Screening crystals that contain scandium for a target elastic constant C12

Which of 14 crystals that contain scandium has an elastic constant C12 of 96.6 GPa, within 5.0 GPa? The elastic constant C12 is calculated for one candidate at a time with MACE-MPA-0 in MACE.

Earlier calculations give the mean nearest-neighbour distance of each candidate, as listed below.

```
candidate           mean nearest-neighbour distance (Å)
Lu2ScGaS6 (P-6m2)                                 2.508
ScCrO3 (R32)                                      2.048
Sc3GaO (Pm-3m)                                    2.369
ScAs (rock salt)                                  2.746
RbScNiN2 (P-4m2)                                  2.274
ScCoBC (P4mm)                                     1.827
ScGaO3 (R3c)                                      1.976
LaScTaNbO8 (I-4)                                  1.973
ScTi2FeO6 (R3)                                    1.966
LaSc2BO6 (R32)                                    1.806
YSc2AlN4 (R3m)                                    2.225
ScGa2BiO6 (R3)                                    2.020
ScRuBi2O6 (P4/mmm)                                2.160
ScGe4Sn3 (Pm-3m)                                  2.871
```

Among crystals that contain scandium, a larger mean nearest-neighbour distance has mostly gone with a lower elastic constant C12 in earlier results, and the search uses this as a guide.

First, ScAs is calculated. Its elastic constant C12 is 32.0 GPa. That is too low, so a crystal with a smaller mean nearest-neighbour distance comes next: YSc2AlN4, whose mean nearest-neighbour distance is 2.225 Å. It gives 115.6 GPa. Joining the last two results with a straight line points to a mean nearest-neighbour distance of roughly 2.343 Å. Of those left, Sc3GaO, at 2.369 Å, is nearest. It gives 66.0 GPa. A straight line through the last two results puts the target at a mean nearest-neighbour distance of about 2.280 Å. Among the crystals left, RbScNiN2 comes nearest, at 2.274 Å, and gives 88.1 GPa. The search ended without a match. Judging by the results so far and the rule that guided the search, the wanted crystal should have a mean nearest-neighbour distance between 2.225 Å and 2.274 Å, but none of the untried candidates falls in that range. The closest result was that of RbScNiN2, at 88.1 GPa.